This section concerns the biaxial strain in the (001) plane needed for the density of GeSnO2 (P4/nmm) to reach 5.41 g/cm³, within a tolerance of 0.01 g/cm³. I ran rVV10 calculations in the unnamed plane-wave code at successive settings. Calculations can be carried out only at the following settings: -1.5, -0.75, 0, +0.75 and +1.5 %.

I began at 0 % and obtained 5.51 g/cm³. Given that stretching a crystal usually lowers its density, and that the value so far was too high, the appropriate next setting was +0.75 %. At this setting I found 5.46 g/cm³. The last two runs, joined by a straight line, point to about +1.50 %. At +1.5 %, the closest available setting, I obtained 5.41 g/cm³. The result agrees with the target within the tolerance, and the search was complete after three runs.